**Search among crystals that contain scandium for a given maximum zone-centre phonon frequency without LO shift**

The question is which of 10 crystals that contain scandium has a maximum zone-centre phonon frequency without LO shift of 420.8 cm⁻¹, within 20.0 cm⁻¹. The maximum zone-centre phonon frequency without LO shift is calculated for one candidate at a time with PET-OMat-S+D3(BJ) in UPET.

The following table lists the previously calculated volume per atom of each candidate.

| candidate | structure | volume per atom (Å³) |
|---|---|---|
| ScInN2 | P4/mmm | 12.02 |
| ScB6N7 | Fmm2 | 9.16 |
| MgScSe2I | P2/m | 26.68 |
| Sc6Te7Se2 | C2/m | 27.68 |
| Y2ScGaN4 | R3m | 12.35 |
| ScInB2S6 | R-3 | 19.00 |
| Y3Sc4N7 | C2/m | 12.59 |
| Sc3In2N5 | R-3m | 11.81 |
| ScTaCl8 | P2 | 26.44 |
| Sc2BiSbTe6 | Pm | 30.25 |

Since earlier results for crystals that contain scandium show that a lower maximum zone-centre phonon frequency without LO shift is mostly found together with a larger volume per atom, the candidates were chosen accordingly.

1. Starting with ScB6N7, a value of 1506.2 cm⁻¹ is found.
2. The value is too high. A candidate with a larger volume per atom, Sc2BiSbTe6 at 30.25 Å³, was calculated next and yields 234.7 cm⁻¹.
3. A linear estimate from the last two results places the target near a volume per atom of 27.16 Å³. The closest remaining candidate is MgScSe2I, at 26.68 Å³, which gives 291.0 cm⁻¹.
4. The linear estimate based on the last two points gives a volume per atom of about 18.45 Å³. Among the candidates not yet calculated, ScInB2S6 is closest at 19.00 Å³. It gives 836.3 cm⁻¹.
5. A straight line through the last two results puts the target at a volume per atom of about 24.85 Å³. Of the remaining candidates, ScTaCl8 comes nearest (26.44 Å³), and it gives 407.7 cm⁻¹.

This is therefore the crystal that was being looked for, with the target of 420.8 cm⁻¹ met within tolerance.